Which of 10 crystals of four elements has an elastic constant C13 of 32.25 GPa, within 4.00 GPa? Candidates were calculated one at a time using r2SCAN+D3(BJ) in the unnamed plane-wave code.

Values of volume per atom for all candidates, taken from previous calculations, were as follows.

| candidate | volume per atom (Å³) |
|---|---|
| InSbTeSe2 (R3m) | 27.9 |
| YSc2AlN4 (I4/mmm) | 11.5 |
| AlInCu2O4 (P-3m1) | 11.6 |
| WMoSe2S2 (P-6m2) | 19.2 |
| WMoTe2Se2 (P-6m2) | 22.8 |
| YBiS2O (P4/nmm) | 21.2 |
| Sr3LiTaO6 (R-3c) | 13.9 |
| ZnHgTeSe (R3m) | 28.5 |
| ScGaAu2S4 (P-3m1) | 21.0 |
| GaInCu2O4 (P-3m1) | 12.1 |

The candidates were ordered using a trend found in earlier results for crystals of four elements: those with a larger volume per atom mostly had a lower elastic constant C13.

1. The first candidate was YSc2AlN4, with an elastic constant C13 of 127.99 GPa.
2. The value was above the target. WMoTe2Se2 followed, with a larger volume per atom of 22.8 Å³, and yielded 11.60 GPa.
3. By linear estimate, the target corresponded to a volume per atom of about 20.8 Å³. ScGaAu2S4 was the closest remaining match at 21.0 Å³ and gave 58.54 GPa.
4. A straight line through the last two results put the target at a volume per atom of about 22.0 Å³. Of the remaining candidates, YBiS2O came nearest (21.2 Å³) and gave 34.80 GPa.

The result met the target of 32.25 GPa within the tolerance, so this was the crystal being sought.